Calculations with HSE06 in VASP 6.6.1 were run on 10 crystals that contain lithium, one at a time, to find one whose minimum direct gap reached 3.1 eV within 0.2 eV. The crystal structures had been relaxed with PBE before these calculations.

Listed below is the mean atomic mass of each candidate, known in advance.

\begin{tabular}{lrr}
\hline
candidate & structure & mean atomic mass (u) \\
\hline
LiLaHf3PbO9 & P3m1 & 68.83 \\
CsLiTe2 & P6\_3/mmc & 98.76 \\
LiLaTi2O6 & I-42m & 33.76 \\
Li3LaSbP & P3m1 & 52.08 \\
Li2TiWO6 & Pmm2 & 34.16 \\
Li5CuSO2 & P4/mmm & 18.03 \\
NaLiSO & P3m1 & 19.50 \\
LiCu2SbI6 & P4/m & 101.72 \\
Li2SnF6 & P-31m & 27.40 \\
Li2ScAlO4 & P-3m1 & 18.73 \\
\hline
\end{tabular}

Among crystals that contain lithium, a higher mean atomic mass had mostly gone with a smaller minimum direct gap in earlier results. The search was steered by this.

First candidate: Li3LaSbP. Its minimum direct gap came out as 1.5 eV. Result too low. Moved to a lower mean atomic mass with LiLaTi2O6 (33.76 u): 3.5 eV. From a straight line through the last two points, the target lay at a mean atomic mass of about 37.42 u. Li2TiWO6, at 34.16 u, was the closest match left, and it gave 3.2 eV. Its result lay within the tolerance, so this was the crystal looked for. The search ended after three runs.